## Comparing films that contain copper against a target surface energy

The question is which of 11 films that contain copper has a surface energy of 0.80 J/m², within 0.04 J/m². To answer it, the surface energy is calculated with r2SCAN in VASP, one candidate after the other. For each candidate, the mean nearest-neighbour distance is already available from earlier calculations.

| candidate | crystal structure | film | mean nearest-neighbour distance (Å) |
|---|---|---|---|
| Mg2Cu3Si(10-10) | P6_3/mmc | 12.9 Å | 2.53 |
| Cu2AgPt(110) | Pmm2 | 8.8 Å | 2.59 |
| AlCuRu(110) | half-Heusler | 9.9 Å | 2.44 |
| SrCu2As2(100) | I4/mmm | 4.1 Å | 2.52 |
| Cu2GeS3(010) | Cc | 11.2 Å | 2.23 |
| CuO(101) | P4_2/mmc | 15.1 Å | 1.90 |
| GaCuS2(110) | I-42d | 3.8 Å | 2.21 |
| Al3Cu2Ag(110) | P2/m | 9.5 Å | 2.45 |
| NiCuSb2(11-20) | P-3m1 | 6.1 Å | 2.54 |
| Ti2Cu(100) | I4/mmm | 4.3 Å | 2.60 |
| InCuSeS(010) | Cc | 11.9 Å | 2.35 |

Within films that contain copper, those with a larger mean nearest-neighbour distance have mostly shown a higher surface energy in earlier results, and this guides the search. We start with Ti2Cu(100), which gives 2.25 J/m². The result lies above the target. The next candidate therefore has a smaller mean nearest-neighbour distance: GaCuS2(110), at 2.21 Å, which gives 0.45 J/m². Too low. A larger mean nearest-neighbour distance should help, so InCuSeS(010) (2.35 Å) comes next and yields 0.45 J/m². The result lies below the target. The next candidate therefore has a larger mean nearest-neighbour distance: Al3Cu2Ag(110), at 2.45 Å, which gives 0.79 J/m². This crystal is the one that was looked for, and the search ends here.